Crystals that contain zinc: picking a crystal by its band gap

Which of 12 crystals that contain zinc has a band gap of 1.125 eV, within 0.090 eV? You calculate the band gap for one candidate at a time with WC in ABINIT. All calculations use geometries relaxed beforehand with r2SCAN.

The table below lists the mean atomic mass of every candidate, which is already known.

<table>
<tr><th>candidate</th><th>mean atomic mass (u)</th></tr>
<tr><td>ZnCdSi2O6 (R3)</td><td>33.0</td></tr>
<tr><td>ZnSnN2 (Pna2_1)</td><td>53.0</td></tr>
<tr><td>Zn3Be2TeS4 (R3m)</td><td>47.0</td></tr>
<tr><td>V2Zn2O7 (C2/m)</td><td>31.3</td></tr>
<tr><td>ZnO (wurtzite)</td><td>40.7</td></tr>
<tr><td>ZnSnN2 (Pmn2_1)</td><td>53.0</td></tr>
<tr><td>ZnCdSeS (Pmm2)</td><td>72.2</td></tr>
<tr><td>V2ZnO6 (C2/m)</td><td>29.3</td></tr>
<tr><td>MgZn3O4 (P3m1)</td><td>35.6</td></tr>
<tr><td>ZnCu2SiSeS3 (Cm)</td><td>49.5</td></tr>
<tr><td>Zn2PH (P-6m2)</td><td>40.7</td></tr>
<tr><td>ZrZnCu2Se4 (I-42m)</td><td>74.9</td></tr>
</table>

Earlier results for crystals that contain zinc show that a higher mean atomic mass mostly goes with a smaller band gap. We use this to choose the next candidate. First you compute ZnO and get 0.748 eV. The value is too low. Next is MgZn3O4, whose mean atomic mass of 35.6 u is lower, and the result is 1.107 eV. That matches the target of 1.125 eV, and the search ends after two runs.